### Selecting from crystals that contain niobium by mean nearest-neighbour distance

Which of 12 crystals that contain niobium has a mean nearest-neighbour distance of 2.66 Å, within 0.03 Å? We answer this by calculating the mean nearest-neighbour distance with PBEsol in VASP, one candidate after the other. For every candidate, the mean atomic mass is known beforehand and given below.

| candidate | structure | mean atomic mass (u) |
|---|---|---|
| HfNb | C2/m | 135.70 |
| HfTaNbSi3 | I4mm | 89.43 |
| TiNbAl10 | P312 | 34.22 |
| Hf2Nb2CrN5 | R3m | 66.48 |
| NbWSi3C5 | P3m1 | 42.11 |
| ZrTa2Nb3N6 | Cm | 67.99 |
| HfNbMo2O8 | P2 | 49.27 |
| HfNb2WO8 | Pmmm | 56.34 |
| Cs3TaNb2O9 | P4mm | 60.63 |
| TiTaNbN3 | P-62c | 60.62 |
| HfNb5N6 | R32 | 60.59 |
| Ti2NbVO8 | C2/m | 30.63 |

To choose the next candidate, the workflow relies on earlier results for crystals that contain niobium: in these, a higher mean atomic mass mostly comes with a larger mean nearest-neighbour distance.

First up is Cs3TaNb2O9, with a result of 2.11 Å. The target lies above this result, so the search continues with HfTaNbSi3, which has a higher mean atomic mass of 89.43 u. It yields 2.56 Å. Since the value is too low, we pick HfNb, whose mean atomic mass is higher at 135.70 u. The calculation gives 2.81 Å. For a target of 2.66 Å, the results so far and the search rule place the required mean atomic mass between 89.43 u and 135.70 u. None of the candidates not yet tried has a mean atomic mass in that window, so the search ends without a match after three runs. The best result was 2.56 Å, found for HfTaNbSi3.